**Finding a suitable Debye temperature among crystals that contain manganese**

Using CHGNet 0.3.0 in the chgnet package, we calculate the Debye temperature of 12 crystals that contain manganese one at a time until one reaches 339.2 K, within 9.0 K. The volume per atom of every candidate is already known from earlier calculations and is collected below.

| candidate | volume per atom (Å³) |
|---|---|
| CsMnF3 (cubic perovskite) | 16.768 |
| Sr2MnPbO6 (P-3m1) | 15.317 |
| MnIn2F4 (I4/mmm) | 17.674 |
| MnNi2O3 (P-3m1) | 10.066 |
| Mn3Co2O5 (R-3m) | 10.719 |
| BaCaMn2O6 (P4/mmm) | 12.007 |
| Sr2ZrMnO6 (P4/mmm) | 13.333 |
| Na2MnFeF6 (C2/m) | 12.655 |
| Mn4ZnO8 (C2/m) | 11.896 |
| MnIn2FeO6 (P-6m2) | 12.286 |
| MnGaCo2 (Heusler) | 11.701 |
| Mn2SeSO8 (Amm2) | 13.283 |

The choice of candidates is guided by earlier results for crystals that contain manganese, in which a larger volume per atom usually came with a lower Debye temperature.

The search starts with Mn3Co2O5, whose Debye temperature is found to be 360.0 K. Being above the target, this result leads us to Mn4ZnO8, which has a larger volume per atom of 11.896 Å³. The calculation returns 337.9 K. This crystal is therefore the one being looked for, and the search stops.